The aim is to find the biaxial strain in the (001) plane at which the band gap of SiGe3 (P-4m2) reaches 0.26 eV, within 0.01 eV, using revPBE calculations in ABINIT 10.8.3. The crystal structures used here had been relaxed beforehand with PBEsol. Runs are possible only at the following settings: -3, -2, -1 and 0 %.

At -1 %, the first result is 0.31 eV. That is too high, and one run does not show which way to go, so a second run follows at -3 %. It gives 0.20 eV. Following a linear estimate from the last two results, the target lies near -1.9 %, so the next run is at -2 %. It gives 0.27 eV. The search is complete after three runs, since the value meets the tolerance.